## Searching among crystals of space group P4/mmm for a chosen transverse speed of sound

Suppose we need a crystal with a transverse speed of sound of 3.2 km/s, within 0.1 km/s, and we have 10 crystals of space group P4/mmm to choose from. The transverse speed of sound is calculated with PET-OMat-S in UPET 0.3.1, one candidate at a time. For each candidate we also know the mean nearest-neighbour distance from previous calculations. These values are collected in the following table.

| candidate | mean nearest-neighbour distance (Å) |
|---|---|
| Ta4Co4NiRu | 2.6069 |
| InPd2Sn | 2.8890 |
| ZnPbS2 | 2.8078 |
| CuGeTe2 | 2.8678 |
| Ca2TiCrO6 | 2.0707 |
| BaGa4Au3 | 2.7748 |
| Hg3SnTe2S2 | 2.9127 |
| Ti4Co4NiRu | 2.5396 |
| ZnPd | 2.6712 |
| TiCuRu2 | 2.6127 |

Earlier work on crystals of space group P4/mmm shows a trend that helps here, since a larger mean nearest-neighbour distance tends to come with a lower transverse speed of sound. Following this trend, we can pick the next candidate more sensibly.

For Ca2TiCrO6, the first candidate, the result is 4.2 km/s.

The result is too high. Following our rule, we turn to Ta4Co4NiRu, which has a larger mean nearest-neighbour distance of 2.6069 Å, and obtain 2.1 km/s.

To bring the value up toward the target, we pick a crystal with a smaller mean nearest-neighbour distance, namely Ti4Co4NiRu with 2.5396 Å. It yields 3.2 km/s.

With this result we have found the crystal we were after, and no further calculations are needed. In total, the search for 3.2 km/s took three runs.